For RbLiSe (P4/nmm), the thickness of a film with (100) faces is sought at which the electron affinity equals 2.152 eV, within 0.010 eV. Calculations with LDA, carried out in VASP 6.6.1, provide the answer. Structural relaxation preceded these calculations and was carried out with PBEsol. Only the settings 6.8, 11.4, 16 and 20.5 Å are accessible to calculation.

At 6.8 Å, the starting point, the result is 2.513 eV. The first run used a setting at one end of the available range, and its result was too high. Only settings on one side therefore remain, and the next run uses 11.4 Å, which gives 2.273 eV.

Although the change moved toward the target, it fell short, so the search proceeds further, to 16 Å. The result there is 2.189 eV. The direction was right, the distance too small. A run at 20.5 Å, beyond the last setting, gives 2.154 eV. This value lies within the tolerance, so no further runs are needed.